For Si2GeSnO8 (Pm), which strain along [001] under uniaxial stress gives a minimum direct gap of 3.15 eV, within 0.01 eV? Each run is an r2SCAN calculation in VASP. The calculations can be done at 0, +0.8, +1.6 and +2.4 % and at no other setting.

At +0.8 %, the first run gives 3.12 eV. This is too low. One run does not show the direction. A second run at +2.4 % gives 3.06 eV. The last two runs define a straight line. It hits the target near 0.00 %. The run at 0 %, the nearest setting, gives 3.15 eV. The target was 3.15 eV. This result is within the tolerance, so the search ends.